This memo describes a search among 12 silver-doped crystals that contain silicon for one with a change in volume per atom of -1.23 %, within 0.30 %. Candidates are calculated one by one with PBE in VASP. Values of the distance to the site's neighbours from earlier calculations are available for all candidates and are tabulated below.

\begin{tabular}{lrrr}
\hline
candidate & crystal structure & defect & mean distance to neighbours (Å) \\
\hline
NiSi & Pnma & Ag-doped, cell of 32 atoms & 2.602 \\
Si3GeO8 & Cmmm & Ag-doped, cell of 24 atoms & 2.014 \\
CoNiSi4 & R-3m & Ag-doped, cell of 24 atoms & 2.512 \\
Zr2Pt2SiGe & R3m & Ag-doped, cell of 24 atoms & 2.705 \\
CoNi2RuSi8 & Cmmm & Ag-doped, cell of 24 atoms & 2.545 \\
CdSiN2 & R3m & Ag-doped, cell of 28 atoms & 2.235 \\
Si2GeO6 & C2 & Ag-doped, cell of 36 atoms & 1.988 \\
CoNi3Si8 & Cmmm & Ag-doped, cell of 24 atoms & 2.524 \\
SnSiO4 & Cmmm & Ag-doped, cell of 24 atoms & 2.107 \\
NiRuSi4 & P4/mmm & Ag-doped, cell of 24 atoms & 2.587 \\
Mg4SiGeO8 & Ima2 & Ag-doped, cell of 28 atoms & 2.253 \\
MgHgPtSi & P6\_3mc & Ag-doped, cell of 32 atoms & 2.871 \\
\hline
\end{tabular}

For silver-doped crystals that contain silicon, earlier results indicate that the change in volume per atom is mostly smaller where the distance to the site's neighbours is larger. This trend is used to select the next candidate.

1. Starting with Ag-doped Si2GeO6, the calculation yields a change in volume per atom of 2.66 %.
2. With the result too high, a candidate with a larger distance to the site's neighbours is selected, namely Ag-doped CoNiSi4 at 2.512 Å. It yields 5.22 %.
3. The calculation for Ag-doped CoNiSi4 runs against the rule of thumb, moving the result away from the target. Other influences besides the distance to the site's neighbours must be present. The search continues. To lower the result, the next crystal has a larger distance to the site's neighbours: Ag-doped Zr2Pt2SiGe, at 2.705 Å. Its calculation gives 0.65 %.
4. A linear estimate from the last two results places the target near a distance to the site's neighbours of 2.784 Å. The closest remaining candidate is Ag-doped MgHgPtSi, at 2.871 Å. Its result is -1.06 %.

The crystal sought has thus been found after four runs.